Which of 12 crystals of space group P1 has a volume per atom of 25.653 Å³, within 0.600 Å³? Candidates are calculated one at a time with PBE+D3(BJ) in VASP 6.6.1. For guidance, the table gives the known mean atomic mass of every candidate.

| candidate | mean atomic mass (u) |
|---|---|
| SiC | 20.05 |
| Hf2Pd2Se2Br2O3 | 85.05 |
| Sn8Se7 | 100.17 |
| Zr12C | 85.13 |
| H16CO7 | 5.84 |
| Mg12H | 22.51 |
| Al | 26.98 |
| AlSi16 | 28.02 |
| As10Se12S3 | 71.72 |
| MgH16Cl2O8 | 8.86 |
| Si16N | 27.26 |
| WS2 | 82.65 |

Guiding the choice: in earlier results for crystals of space group P1, those with a higher mean atomic mass mostly had a larger volume per atom.

First candidate: MgH16Cl2O8, with a volume per atom of 11.334 Å³. With the value too low, Zr12C comes next for its higher mean atomic mass of 85.13 u, and it gives 21.457 Å³. The result lies below the target, so the search moves to a higher mean atomic mass. Sn8Se7, at 100.17 u, gives 27.447 Å³. All three runs are done, and the search stops without a crystal that meets the target of 25.653 Å³. By the rule we followed and the values in hand, the mean atomic mass should lie between 85.13 u and 100.17 u. Among the candidates not yet tried, none lies there. Best so far: Sn8Se7, with 27.447 Å³.